## Worked exercise: finding the share of Br replaced by I that gives CsBr (CsCl type) a chosen volume per atom

Our target is a volume per atom of 45.51 Å³ for CsBr (CsCl type), with a tolerance of 0.40 Å³. The quantity to vary is the share of Br replaced by I. Calculations are done with PET-OMAD-S in UPET 0.3.1. Runs are possible only at the settings 0, 25, 50, 75 and 100 %.

A first calculation at 0 % yields 38.06 Å³. A first result below the target at the outermost setting leaves only one direction open. The search therefore turns to 25 % and finds 40.17 Å³. A linear estimate from the last two runs gives about 88 %. The nearest setting we can use is 100 %. There the value is 45.62 Å³. The value matches the target within the tolerance. The search is complete after three runs.